Setting the lattice parameter a of Zr2TiGeO8 (Cm) by varying the pressure

At which pressure does the lattice parameter a of Zr2TiGeO8 (Cm) reach 12.45 Å, within 0.01 Å? Calculations with PBEsol in VASP answer this. Runs can only be done at 0, 5, 10, 15 and 20 GPa. Nothing in between is available.

We start at 15 GPa and obtain 12.34 Å. So far the result is too low. It is known that pressure usually shortens the lattice parameters. This points to 5 GPa as the next setting, and it gives 12.45 Å. This meets the tolerance, which ends the search after two runs.